For Pd2SiGe (Pmc2_1), the strain along [001] under uniaxial stress is varied until the density comes to 8.338 g/cm³ within 0.004 g/cm³. Method: MACE-MPA-0, program: MACE 0.3.16. The available settings are limited to -2, -1, 0, +1 and +2 %.

A first run at -2 % gives 8.427 g/cm³. Result so far: too high. It is known that stretching a crystal usually lowers its density. Accordingly, -1 % was run next and gave 8.406 g/cm³. The last two runs, joined by a straight line, put the target near +2.2 %. At +2 %, the nearest available setting, 8.341 g/cm³ is obtained. This meets the target of 8.338 g/cm³ within the tolerance. No further runs were made.